Task: find the share of Hf replaced by Zr at which the density of states near the Fermi level of Hf2VRe3 (P6_3/mmc) reaches 0.766 states/eV per atom, within 0.004 states/eV per atom. Calculations with PBE in FLEUR MaX-R8.1. Runs are available only at 0, 25, 50, 75 and 100 %.

The first calculation, at 50 %, gives 0.788 states/eV per atom. To see which way to go from a value that is too high, run at 25 %. It gives 0.769 states/eV per atom. The result is close enough to 0.766 states/eV per atom. Search ends.